The question is at which biaxial strain in the (001) plane the density of Zr2TiPb3O9 (Pm) reaches 8.056 g/cm³, within 0.010 g/cm³, and PBEsol calculations in Quantum ESPRESSO are used to find it. Only -2, -1, 0, +1 and +2 % are available as settings for the runs.

At 0 %, the first result is 7.958 g/cm³.

The value so far is too low, and since stretching a crystal usually lowers its density, the next setting to try is -2 %, which gives 8.050 g/cm³.

That is within the tolerance of the target, so the search stops here.